This search looks for the biaxial strain in the (0001) plane at which the elastic constant C13 of SiGe (wurtzite) equals 39.8 GPa, to within 0.5 GPa. All runs are done with PBEsol in Quantum ESPRESSO 7.5. The search is limited to the settings -2.4, -1.6, -0.8 and 0 %, since runs are possible there and nowhere else.

The first run, at 0 %, gives 28.8 GPa.

The first run used a setting at one end of the range, and its result was too low. Only settings on one side of it remain. The next run uses -0.8 % and gives 32.2 GPa.

A straight line through the last two runs reaches the target at about -2.59 %. The nearest available setting is -2.4 %, which gives 39.6 GPa.

That meets the target within the tolerance, so the search finishes with three runs.